## A search among crystals that contain arsenic for a given mean nearest-neighbour distance: progress report

This search covers 13 crystals that contain arsenic. The aim is a mean nearest-neighbour distance of 2.5459 Å, with a tolerance of 0.0090 Å, and the mean nearest-neighbour distance is computed with PBEsol+D3 in SIESTA 5.4.2 for one candidate at a time. The mean atomic mass is already known for each candidate and is listed in the table below.

```
candidate    structure  mean atomic mass (u)
GaAlAs2           P3m1                 61.64
AsSe             P-3m1                 76.95
Ga3AsP2             Cc                 57.67
Al2BiAs           P3m1                 84.47
AlGaIn2As4         R3m                 78.25
AlGa2As3          P3m1                 65.20
In2AsP           P-4m2                 83.88
In6SbAs2P3          Cm                 87.79
CuAsN2           I-42d                 41.62
In4SbAsP2        P-4m2                 89.74
GaAlAs2            R3m                 61.64
AlAs          wurtzite                 50.95
AlIn4SbAs3P         P1                 86.38
```

For crystals that contain arsenic, previous results suggest that the mean atomic mass and the mean nearest-neighbour distance tend to rise together: a higher mean atomic mass mostly means a larger mean nearest-neighbour distance. The search makes use of this.

For the first candidate, In4SbAsP2, the result is 2.6050 Å. Too high. We therefore moved to a lower mean atomic mass and took Al2BiAs, with 84.47 u. It yields 2.5402 Å. This is within the tolerance, so this crystal is the one sought.